Finding a crystal with a specified density among crystals of space group P-4m2

We ask which of 13 crystals of space group P-4m2 has a density of 3.235 g/cm³, within 0.080 g/cm³. We compute the density for one candidate at a time with GFN1-xTB in tblite. The following table gives the known mean atomic mass for all candidates.

```
candidate  mean atomic mass (u)
Ga3InAs4                   78.0
In2AsP                     83.9
SiGe3                      61.5
GaAlAs2                    61.6
Ga2AsP                     61.3
Al2AsP                     40.0
Al5GaAs6                   54.5
B2AsP                      31.9
ZrTiS4                     44.6
Si3Ge4Sn                   61.7
In4As3P                    89.4
Ag2BrCl                    82.8
VSi5C6                     22.0
```

Earlier results for crystals of space group P-4m2 show that a higher mean atomic mass mostly goes with a higher density. This trend guides the choice of candidates.

Our first candidate, Ga2AsP, yields 4.394 g/cm³. The value lies above the target, so we move to a lower mean atomic mass. VSi5C6 has 22.0 u and gives 3.260 g/cm³. It matches 3.235 g/cm³ within the tolerance. The search ends after two runs.